Searching among crystals of space group P-6m2 for a given maximum zone-centre phonon frequency without LO shift

Which of 11 crystals of space group P-6m2 has a maximum zone-centre phonon frequency without LO shift of 175 cm⁻¹, to within 10 cm⁻¹? The maximum zone-centre phonon frequency without LO shift is calculated with PET-OMat-S in UPET 0.3.1, one candidate at a time. Earlier calculations have provided the volume per atom for every candidate. These are collected in the following table.

| candidate | volume per atom (Å³) |
|---|---|
| Na6TeC | 26.0 |
| Sc2BeP2S | 21.3 |
| KGeAsCl2 | 30.6 |
| ScV2BrN2 | 13.3 |
| K3Li3Bi2 | 35.1 |
| CuAgSn2 | 21.7 |
| Cd2AsBr | 26.3 |
| CdNi2Au2Ge | 15.5 |
| MgHfHg6 | 22.2 |
| Al2AgPdSn2 | 21.0 |
| K3BrCl2 | 34.3 |

We are guided by earlier results for crystals of space group P-6m2: within this group, a larger volume per atom mostly goes with a lower maximum zone-centre phonon frequency without LO shift.

1. We begin with ScV2BrN2, and its maximum zone-centre phonon frequency without LO shift is found to be 500 cm⁻¹.
2. Too high, so a larger volume per atom is wanted. We take MgHfHg6 (22.2 Å³), which yields 168 cm⁻¹.

This crystal is therefore the one we wanted, found after two runs.